**Identification of a crystal with a given Debye temperature among crystals of space group P3m1**

The aim was to identify, among 13 crystals of space group P3m1, a crystal whose Debye temperature equals 829.5 K to within 20.0 K. Calculations at the PET-MAD-S 1.6 level were run with UPET for one candidate at a time. Known values of the mean atomic mass for the candidates are listed as follows.

```
candidate    mean atomic mass (u)
In6PN5                       65.8
Ge5PbC6                      53.5
Ta2NbSiC4                    66.4
AlWCN                        59.2
TaV2Si3C6                    36.6
MgCu5Se3S3                   56.3
YScGaN3                      40.9
TiMo3CN3                     48.7
Si7PbC8                      31.2
Mg4TeS3                      40.1
ZrMoCN                       53.3
Ta3VC2                      103.0
Ga3InSb2As2                  89.7
```

In earlier results for crystals of space group P3m1, candidates with a higher mean atomic mass mostly showed a lower Debye temperature. The search is directed accordingly. The search was started with In6PN5. Its Debye temperature was found to be 340.2 K. A result below the target was obtained, so TaV2Si3C6 was selected, having a lower mean atomic mass of 36.6 u. The calculation gave 685.7 K. The value falls short of the target. Accordingly, Si7PbC8, whose mean atomic mass is lower at 31.2 u, was calculated next and yielded 822.2 K. For Si7PbC8, 822.2 K was obtained, which lies within the tolerance. The search was thus completed after three runs.